This section searches 10 crystals of three elements for a transverse speed of sound of 2.21 km/s within 0.05 km/s. Each candidate is calculated in turn with SevenNet-l3i5 in SevenNet. The table below collects the volume per atom of every candidate from earlier calculations.

```
candidate  structure  volume per atom (Å³)
TiCo6Mo        P-6m2                 11.52
VNi3N          Pm-3m                 10.36
FeCoNi          Imm2                 10.94
TaW2N3         P-6m2                 10.37
NaEuCd2       P4/mmm                 30.02
Al2CoRh       P4/mmm                 12.70
Li2Sn2O5        Ccc2                 15.78
Si6SnPb        P-42m                 25.08
Na2AlIn        F-43m                 23.56
FeCo2Si6       P-3m1                 12.90
```

The choice follows a trend from earlier results for crystals of three elements: where the volume per atom is larger, the transverse speed of sound is mostly lower.

Our first calculation, for VNi3N, gives a transverse speed of sound of 2.35 km/s.

This is too high, so we turn to a crystal with a larger volume per atom: TiCo6Mo, with 11.52 Å³, which gives 2.57 km/s.

The result for TiCo6Mo goes against the rule of thumb and away from the target, showing that the volume per atom does not settle the question alone. To bring the result down, we take a crystal with a larger volume per atom, namely Li2Sn2O5 at 15.78 Å³. Its result is 2.23 km/s.

This crystal is the one the search looks for, so it ends here.